We look for a crystal among 9 films that contain scandium with a density of states near the Fermi level of 0.15 states/eV per atom. A deviation of up to 0.03 states/eV per atom is accepted. Each candidate is calculated separately with GPAW at the PBE level. The table below shows the mean nearest-neighbour distance for each candidate. These values come from earlier calculations.

| candidate | crystal structure | film | mean nearest-neighbour distance (Å) |
|---|---|---|---|
| ScAu2(001) | I4/mmm | 13.2 Å | 2.912 |
| ScTaC2(11-20) | R-3m | 9.6 Å | 2.143 |
| ScBN2(001) | C2/m | 9.9 Å | 1.657 |
| ScGa(110) | CsCl type | 4.7 Å | 2.920 |
| ScZnAlPd(110) | F-43m | 11.3 Å | 2.678 |
| Sc2Al5(11-20) | – | 10 Å, Sc at the surface | 2.782 |
| Sc3Cu2Ag4(001) | – | 14 Å, Cu at the surface | 2.820 |
| Sc2Te2Se(11-20) | P-6m2 | 6.5 Å | 2.713 |
| ScPt3(111) | Cu3Au type | 4.6 Å | 2.765 |

We pick candidates using earlier results for films that contain scandium. In that group, mean nearest-neighbour distances and densities of states near the Fermi level mostly rise together.

Candidate 1 is ScTaC2(11-20). It gives 0.27 states/eV per atom. Above target. The next choice is ScBN2(001), with a smaller mean nearest-neighbour distance of 1.657 Å. Its result is 0.13 states/eV per atom. This crystal matches the target within the tolerance. The search is done.